**Volume per atom among crystals of space group C222**

The aim is to find, among 10 crystals of space group C222, one with a volume per atom of 24.44 Å³ within 0.50 Å³. Candidates are calculated one after the other with PBE in GPAW.

The mean atomic mass of each candidate is already known and is listed below.

| candidate | mean atomic mass (u) |
|---|---|
| Ta2NbAl6 | 68.5 |
| Hf2GeO6 | 58.4 |
| AuBi8Sb | 199.1 |
| HfSi2O6 | 36.7 |
| Ti2GeO6 | 29.4 |
| HfTi2VSi8 | 45.8 |
| HfSi4Ge6Sn | 70.4 |
| ZrSi2O6 | 27.0 |
| AlGaIn4As6 | 83.8 |
| TaNb2Si6 | 59.5 |

The choice is guided by earlier results for crystals of space group C222, in which a higher mean atomic mass mostly coincides with a larger volume per atom. We start with HfTi2VSi8, which gives 14.39 Å³. This is too low, so a crystal with a higher mean atomic mass is next: AlGaIn4As6, with a mean atomic mass of 83.8 u. It gives 27.42 Å³. Joining the last two results by a straight line gives about 75.1 u as the mean atomic mass for the target. HfSi4Ge6Sn, with 70.4 u, is nearest among those left and gives 24.39 Å³. This result lies within the tolerance, so this crystal is the one looked for.